Which of 17 crystals that contain antimony has an estimated Vickers hardness of 4.7 GPa, within 0.1 GPa? The estimated Vickers hardness is calculated with PBE in CP2K 2026.2, one candidate at a time.

Values of formation energy for the candidates are known from earlier calculations and are given in the following table.

```
candidate    structure  formation energy (eV/atom)
In3SbP2          I-4m2                     −0.1697
Al2GaSbP2         P3m1                     −0.3649
In4SbAs2P        I-42m                     −0.2141
Al3In2SbAs4         Cm                     −0.3367
Al2GaSb2As        Imm2                     −0.2513
Al2InSbP2         P3m1                     −0.3361
InAlSb2           P3m1                     −0.1416
GaAlSb2            R3m                     −0.1877
AlGaSbAs          Pmm2                     −0.2769
InBSbP             R3m                      0.1193
Ga2InSbP2         Imm2                     −0.2590
Al2In2Sb3As       Cmm2                     −0.1872
In4Sb2AsP         P3m1                     −0.1409
Al3SbAs2          Imm2                     −0.3827
AlInSbP            R3m                     −0.2536
Al3SbAs2         I-4m2                     −0.3686
Al3Sb2As          Imm2                     −0.2605
```

In earlier results for crystals that contain antimony, the estimated Vickers hardness is mostly lower where the formation energy is higher. This was taken as a guide for the search among crystals that contain antimony.

Starting with In4Sb2AsP, an estimated Vickers hardness of 3.1 GPa is obtained. The value falls short of the target. A lower formation energy is chosen, that of Al3In2SbAs4 (−0.3367 eV/atom), giving 4.8 GPa. This matches the target within the tolerance, and the search ends with this crystal.